Searching among crystals that contain silicon for a crystal with a set band gap

I search 8 crystals that contain silicon for a band gap of 6.104 eV, within 0.200 eV, calculating each candidate in turn with GLLB-SC in GPAW. Before these calculations, I relaxed the crystal structures with PBEsol. For every candidate, the mean atomic mass is known in advance and given below.

<table>
<tr><th>candidate</th><th>structure</th><th>mean atomic mass (u)</th></tr>
<tr><td>SiGe2Sn</td><td>I-42d</td><td>73.01</td></tr>
<tr><td>Si3PbC4</td><td>Amm2</td><td>42.44</td></tr>
<tr><td>SiO2</td><td>P1</td><td>20.03</td></tr>
<tr><td>HfSi5N8</td><td>Pm</td><td>30.78</td></tr>
<tr><td>HfSiSnO6</td><td>P2</td><td>46.81</td></tr>
<tr><td>Si5Ge6Sn</td><td>Cm</td><td>57.91</td></tr>
<tr><td>ZrSi5N8</td><td>R-3m</td><td>24.55</td></tr>
<tr><td>Si3GeSn2</td><td>I-4m2</td><td>65.72</td></tr>
</table>

Earlier results for crystals that contain silicon show that those with a higher mean atomic mass mostly have a smaller value of band gap. I use this to choose the next candidate.

I start with Si5Ge6Sn, which gives 0.645 eV.

Since this falls short, the next candidate should have a lower mean atomic mass. I choose ZrSi5N8, at 24.55 u, and get 3.508 eV.

Too low, so I move to a lower mean atomic mass and pick SiO2 (20.03 u). The result is 10.294 eV.

No untried candidate has a mean atomic mass in the window from 20.03 u to 24.55 u, which is where the results and the search rule point. I therefore end the search after three runs. The nearest value came from ZrSi5N8: 3.508 eV.